One candidate at a time, calculations with PBEsol in Quantum ESPRESSO 7.5 determine the electron affinity until one of 14 films with (10-10) faces that contain oxygen gives 2.8 eV within 0.1 eV.

Each candidate already has a calculated band gap from earlier work, listed here:

```
candidate,crystal structure,film,band gap (eV)
BaZnO2(10-10),P3_121,17.0 Å,2.0
ZnO(10-10),wurtzite,5.6 Å,1.3
CuScO2(10-10),R-3m,5.5 Å,0.9
YAuO2(10-10),P6_3/mmc,6.1 Å,2.8
Mg4CdO5(10-10),–,"14 Å, Cd at the surface",1.5
MgZnO2(10-10),R-3m,3.5 Å,1.5
MgO(10-10),wurtzite,14.3 Å,2.9
GaInCu2O4(10-10),P-3m1,5.4 Å,0.5
Sc2GaInO6(10-10),P-3m1,5.8 Å,1.4
Al2GaInO6(10-10),P-3m1,5.5 Å,1.7
K2Ge2Pb2O7(10-10),P-3,10.0 Å,2.5
LaScO3(10-10),P6_3/mmc,12.9 Å,2.9
MgZn5O6(10-10),P31m,4.9 Å,1.9
SiO2(10-10),R32,4.6 Å,3.7
```

Earlier results for films with (10-10) faces that contain oxygen show that those with a larger band gap mostly have a smaller electron affinity. This guides the choice of candidates.

Starting with MgZn5O6(10-10), the search obtains 4.3 eV.

Since the value lies above the target, the search picks MgO(10-10), whose band gap of 2.9 eV is larger. It gives 2.6 eV.

A straight line through the last two results reaches the target at a band gap near 2.8 eV. Nearest among those left is YAuO2(10-10) (2.8 eV), with a result of 2.8 eV.

This matches the target of 2.8 eV, and the search ends after three runs.